### Screening crystals that contain oxygen by minimum direct gap

Goal: find which of 10 crystals that contain oxygen has a minimum direct gap of 8.61 eV, within 0.20 eV. We calculate the minimum direct gap one candidate at a time with GLLB-SC in GPAW. The structures used here were relaxed with HSE06 first. For guidance, the mean atomic mass of each candidate, already known:

```
candidate         structure  mean atomic mass (u)
CaPb2O5                C2/c                 66.81
ZnSnO3                  R3c                 46.42
Na2CO3             P6_3/mcm                 17.66
Ba2TiSnO6             Fm-3m                 53.72
BaSnO3     cubic perovskite                 60.81
Li8ZrSnO8              Amm2                 21.86
CaSnO3     cubic perovskite                 41.36
K2CO3              P6_3/mcm                 23.03
In2O3                  R-3c                 55.53
Li2CO3             P6_3/mcm                 12.31
```

Among crystals that contain oxygen, a higher mean atomic mass mostly goes with a smaller minimum direct gap in earlier results. We use that to guide the choice.

Run 1 is Ba2TiSnO6, and the minimum direct gap comes out as 5.27 eV.

Too low, so we chose K2CO3, with a lower mean atomic mass of 23.03 u. It gives 8.50 eV.

So this crystal is the one the search was after. Done after two runs.